The mean nearest-neighbour distance of LuH2 (fluorite) as a function of pressure

At what pressure would the mean nearest-neighbour distance of LuH2 (fluorite) reach 2.1217 Å, within 0.0030 Å? Calculations with PBEsol in the unnamed plane-wave code were used to find out. Only a fixed set of settings was available for the simulations: 0, 2, 4 and 8 GPa.

The search began at 0 GPa, which gave 2.1468 Å.

With the current value too high, the search drew on a basic fact: pressure usually brings the atoms closer together. Following it, the next run was made at 2 GPa and gave 2.1329 Å.

Drawing a straight line through the two latest results suggested about 3.6 GPa. The nearest setting, 4 GPa, gave 2.1199 Å.

The value was within the tolerance of the target, which ended the search after three runs.